## Which of the crystals that contain tantalum reaches a wanted Young's modulus

Here I try to find, out of 11 crystals that contain tantalum, one whose Young's modulus is 292.77 GPa within 9.00 GPa. Each candidate is calculated separately with PET-OMAD-S in UPET 0.3.1. The mean nearest-neighbour distance of each candidate is known from earlier calculations and is listed below.

| candidate | structure | mean nearest-neighbour distance (Å) |
|---|---|---|
| TaWCN | P31m | 2.187 |
| TaNbRu2Sb2 | P-4m2 | 2.651 |
| TaNbCu6S8 | P-42m | 2.316 |
| ZrTaSi | Fmmm | 2.664 |
| TaWGe4 | Cmmm | 2.717 |
| TaVSi2Ge2 | Cm | 2.609 |
| Ta3Al5 | P4/mmm | 2.770 |
| TaReWP3 | Cm | 2.433 |
| Zr3TaC4 | Pm-3m | 2.300 |
| ZrTa3C4 | C2/m | 2.221 |
| ZrTa3Al2C2 | P3m1 | 2.348 |

Among crystals that contain tantalum, those with a larger mean nearest-neighbour distance have mostly shown a lower Young's modulus in earlier results. I relied on this when selecting candidates.

Ta3Al5 comes first, and its Young's modulus is 189.12 GPa. The result is too low. I move to a smaller mean nearest-neighbour distance and try TaVSi2Ge2 (2.609 Å), which gives 263.14 GPa. Since the value is below the target, I choose TaReWP3, whose mean nearest-neighbour distance is smaller at 2.433 Å. Its result is 291.37 GPa. So this crystal is the one I was looking for, found after three runs.